Question: what strain along [1-100] under uniaxial stress gives CaMg2Bi2 (P-3m1) a volume per atom of 30.862 Å³, within 0.010 Å³? The runs below use PET-OMat-S as implemented in UPET. The settings I can compute are limited to -1, -0.5, 0, +0.5 and +1 %.

Starting at +0.5 %, I get 30.925 Å³. Result so far: too high. It is known that stretching a crystal usually gives it more volume, which points to 0 %. That run gives 30.858 Å³. That is within the tolerance, so the search ends here. By interpolation, the setting for exactly 30.862 Å³ is about +0.030 %.